Question: at which biaxial strain in the (001) plane does W3MoO12 (P4mm) reach a strain normal to the plane of 2.2 %, to within 0.2 %? The answer comes from PBE calculations run in VASP. We only have calculations at -1.6, -0.8, +0.8 and +1.6 %, so those are the settings to choose from.

We start at −0.8 %, which gives 1.0 %. So far the result is too low. We know that a crystal that is stretched in a plane usually gets thinner across it, so the search moves to −1.6 %. That run gives 2.3 %. That is within the tolerance, so the search stops here.